We sought, among 13 crystals of three elements, a crystal with a maximum zone-centre phonon frequency without LO shift of 709.50 cm⁻¹, within 30.00 cm⁻¹. The maximum zone-centre phonon frequency without LO shift was calculated for one candidate at a time with PBEsol in VASP. For reference, the values of mean nearest-neighbour distance obtained in earlier calculations are summarised below for all candidates.

```
candidate,structure,mean nearest-neighbour distance (Å)
Na2PdC2,P-3m1,1.9519
YTaO4,I4_1/amd,1.9187
BaAlGe,I4_1md,2.8332
Al5RhMo2,P4/mmm,2.6916
BaSO3,P2_1/m,1.7848
CaTiO3,R3c,1.9701
MgHg2S3,Imm2,2.4805
ScInO3,P3m1,2.1148
Cs2PdI6,I4/mmm,2.9699
CaAuAs,half-Heusler,2.8092
HfBeSi,P6_3/mmc,2.3392
In2CuAg,Pmm2,2.7998
Li2TlCd,F-43m,2.9189
```

Among crystals of three elements, a larger mean nearest-neighbour distance has in earlier results mostly gone with a lower maximum zone-centre phonon frequency without LO shift. The selection of candidates was guided accordingly. Starting with Al5RhMo2, the calculated maximum zone-centre phonon frequency without LO shift is 369.02 cm⁻¹. Being below the target, this result points to a smaller mean nearest-neighbour distance. HfBeSi, with 2.3392 Å, was therefore calculated next and gives 692.40 cm⁻¹. This crystal is therefore the one sought, and the search ends here.